### Matching a desired elastic constant C12 within a set of crystals that contain titanium

Here we search 13 crystals that contain titanium for one with an elastic constant C12 of 116 GPa, accepting a deviation of 4 GPa. The calculations, made one candidate at a time, use WC in SIESTA 5.4.2. The table below lists the volume per atom of each candidate, as known from earlier calculations.

| candidate | volume per atom (Å³) |
|---|---|
| TiIn (P4/mmm) | 18.712 |
| Sc3TiN4 (Pm-3m) | 10.661 |
| Sr3ZrTi2O9 (P-3m1) | 12.571 |
| BaTiO3 (cubic perovskite) | 12.621 |
| BaTiTe3 (P6_3/mmc) | 30.992 |
| TiPb2O4 (I4/mmm) | 13.965 |
| TiZn3 (Cu3Au type) | 14.156 |
| TiZn2PbO6 (R3) | 11.274 |
| Ti2N2O (I4/mmm) | 14.063 |
| Ti3Cu (Pm-3n) | 15.035 |
| Sr2TiO4 (I4/mmm) | 13.474 |
| KLaTi2O6 (Fm-3m) | 11.742 |
| TiC (rock salt) | 9.984 |

To choose among the candidates, we can draw on earlier results for crystals that contain titanium. In these, crystals with a larger volume per atom mostly have a lower elastic constant C12.

A first calculation is made for TiZn3. The result is 106 GPa. The result falls short of the target. Following the rule of thumb, we move to a smaller volume per atom and calculate BaTiO3, whose volume per atom is 12.621 Å³. The result is 107 GPa. This is too low, so we next choose a crystal with a smaller volume per atom: TiZn2PbO6, whose volume per atom is 11.274 Å³. It gives 153 GPa. A linear estimate from the last two results suggests a volume per atom of roughly 12.357 Å³. Among those left, Sr3ZrTi2O9 is the nearest, at 12.571 Å³. Its result is 105 GPa. From a straight line through the last two results we estimate a volume per atom of about 12.274 Å³. The best match among the remaining crystals is KLaTi2O6 (11.742 Å³), for which we find 114 GPa. Since the value lies within the tolerance, this is the crystal we set out to find. In total the search required five runs.